## Screening crystals that contain zinc for a given formation energy

Among 10 crystals that contain zinc, which reaches a formation energy of −0.99 eV/atom to within 0.06 eV/atom? Calculations with VASP 6.6.1 at the r2SCAN level, one crystal at a time, decide it. Known values of the mean atomic mass for the candidates:

```
candidate      structure  mean atomic mass (u)
Zn2CdHg3Te6         P3m1                   134
Zn2TeSe           P4/mmm                    84
ZnGe3O7               C2                    36
Zn6Te5Se            C2/m                    92
ZrZn4SiGeSnN8         P1                    43
HfZnCu2S4            I-4                    62
SrZn2Ge2          I4/mmm                    73
Mg3Zn2Be3S8         C2/m                    30
Mg5Zn2O7            Immm                    26
ZnSnSe2             R-3m                    86
```

Following earlier results for crystals that contain zinc, in which a higher mean atomic mass mostly came with a higher formation energy, the choice is made accordingly. First up is Zn6Te5Se: −0.27 eV/atom. Above the target, hence HfZnCu2S4 next, whose mean atomic mass of 62 u is lower. Result: −0.96 eV/atom. That matches −0.99 eV/atom within tolerance, and this crystal is the one looked for, found after two runs.